The volume per atom of Mg2ZnO3 (P-3m1) is to be brought to 9.38 Å³, within 0.01 Å³, by adjusting the strain along [0001] under uniaxial stress. All runs use r2SCAN in the unnamed code. Only the settings -1.5, -1, -0.5 and 0 % are accessible to the calculations.

Starting at −0.5 %, the value obtained is 9.41 Å³.
At this stage the result is too high. It is known that stretching a crystal usually gives it more volume. The search therefore moves to −1.5 %, where the value is 9.35 Å³.
On a linear estimate from the last two runs, about −1.00 % is required. The run at −1 %, closest to this, gives 9.38 Å³.
The target is thereby reached within the tolerance, which ends the search after a total of three runs.